**Step by step: setting the lattice parameter a of BeS (zinc blende) with the pressure**

For BeS (zinc blende), we want to find the pressure at which the lattice parameter a comes to 4.709 Å, within 0.006 Å. We answer this with calculations using PBEsol in Quantum ESPRESSO. It helps to know from the start that runs are possible only at 0, 3, 6 and 9 GPa and at no setting in between.

We begin at 0 GPa. This first run gives 4.837 Å.

Let us use what we know from physics. The current value is too high, and pressure usually shortens the lattice parameters. That points us toward 3 GPa, and the calculation gives 4.790 Å.

If we draw a straight line through the last two results, it meets the target at roughly 8.2 GPa. We take the closest available setting, 9 GPa, and get 4.711 Å.

This is within the tolerance, so we stop. In total the search needed three runs.